Among 11 crystals of space group P2_1/c, we seek one whose transverse speed of sound is 3.13 km/s, to within 0.08 km/s. Runs in SevenNet with SevenNet-l3i5 give the transverse speed of sound candidate by candidate.

The table lists the volume per atom of every candidate, taken from earlier calculations.

| candidate | volume per atom (Å³) |
|---|---|
| CdP4 | 21.018 |
| HfNbO4 | 12.559 |
| ZrO2 | 12.236 |
| YScAl2O6 | 11.751 |
| NbGaO4 | 10.346 |
| NbAlO4 | 9.661 |
| NiPtAs4 | 17.430 |
| ScTaO4 | 12.186 |
| Ba2Sb2O5 | 18.970 |
| Ba2As2O5 | 18.697 |
| Gd2LuScO6 | 13.347 |

Earlier results for crystals of space group P2_1/c show a trend: as the volume per atom grows, the transverse speed of sound mostly falls. This trend steers the choice of the next candidate.

The first calculation treats ScTaO4 and yields 3.74 km/s. Since the value is too high, we choose Gd2LuScO6, whose volume per atom is larger at 13.347 Å³. Its result is 2.97 km/s. A straight line through the last two results puts the target at a volume per atom of about 13.106 Å³. Of the remaining candidates, HfNbO4 comes closest (12.559 Å³) and gives 3.15 km/s. The value falls within the tolerance, which makes this the crystal the search looks for.